We look for the strain along [001] under uniaxial stress at which the volume per atom of Ti2SiO6 (C2) reaches 16.41 Å³ within 0.03 Å³, and answer this with rigid-ion Morse calculations in LAMMPS 22 Jul 2025. Calculations are possible at -3, -2, -1 and 0 % and at no intermediate or further settings.

The first run, at 0 %, gives 16.58 Å³.

So far the result is too high, and stretching a crystal usually gives it more volume. The search therefore continues with -2 % and obtains 16.24 Å³.

A linear estimate from the last two runs places the target near -1.0 %. We run at -1 %, the closest setting available, and obtain 16.40 Å³.

The value falls within the tolerance, and the search concludes here.